Finding the pressure that gives GaBN2 (P-6m2) a chosen effective electron mass

At what pressure does the effective electron mass of GaBN2 (P-6m2) reach 0.427 mₑ, within 0.010 mₑ? Calculations with rev-vdW-DF2 in VASP 6.6.1 answer this. Calculations can be done for 0, 1, 2, 3 and 4 GPa and for no other setting.

At 0 GPa, the result is 0.603 mₑ. The value from the first run is too high. That run used an extreme setting, so every remaining setting lies on one side. We try 2 GPa next and get 0.472 mₑ.

A straight line through the last two runs reaches the target near 2.7 GPa. The nearest available setting is 3 GPa, which gives 0.432 mₑ. Close enough to the target of 0.427 mₑ. The search ends after three runs.